To find the shear strain between [001] and [010] that gives Al2Ga3Sb3As2 (Imm2) a minimum direct gap of 0.987 eV (within 0.004 eV), I ran GPAW 26.7.0 with HSE06@PBE at several settings. Before these runs, the structures were relaxed with a different method, PBEsol. Keep in mind that the settings are limited to 0, +1.8, +3.6 and +5.4 %.

The starting point was 0 %, which gave 0.999 eV. The first run used a setting at one end of the range, and its value was too high. So only settings on one side are left. Next I tried +3.6 %. It gives 0.891 eV. The target sits between what 0 % and +3.6 % gave. A run at +1.8 %, between them, gave 0.988 eV. This lies within the tolerance of the target. The search took three runs. Interpolating between runs, exactly 0.987 eV would be reached at about +1.82 %.

Here are all the runs, in the order I made them.

| strain (%) | minimum direct gap (eV) |
|---|---|
| 0 | 0.999 |
| 3.6 | 0.891 |
| 1.8 | 0.988 |